Searching crystals that contain cadmium for a target formation energy

PBEsol calculations in SIESTA 5.4.2, one candidate at a time, are used to find which of 13 crystals that contain cadmium has a formation energy of -0.8710 eV/atom to within 0.0500 eV/atom. Each candidate's volume per atom is already known from earlier calculations, as listed below.

```
candidate       structure  volume per atom (Å³)
CaZnCdSe3            P3m1                  27.7
CdSnO3               C2/m                  13.8
Mg2Zn3Cd2HgTe8         Cm                  32.1
MgZnCdHgTe4          Aem2                  32.8
CdHg3Te4            P-43m                  34.7
ZnCdSn2O4          P4/mmm                  13.9
Cd4SeS3              P3m1                  25.8
MgCd2HgS4              P1                  24.2
MgZn2Cd3O6           P31m                  13.9
Zn4Cd4Te5S3          P3m1                  27.9
ZrCdB2O6              R-3                  10.9
Li2CdGeTe4          I-42m                  30.9
ScCd3C              Pm-3m                  18.9
```

The choice of candidates follows a trend seen earlier for crystals that contain cadmium. Those with a larger volume per atom mostly have a higher formation energy.

First candidate: CdSnO3, formation energy -1.3763 eV/atom.

Too low, so a crystal with a larger volume per atom is next: MgCd2HgS4 (volume per atom 24.2 Å³). It gives -0.8412 eV/atom.

This crystal is the one that was looked for, and the search ends.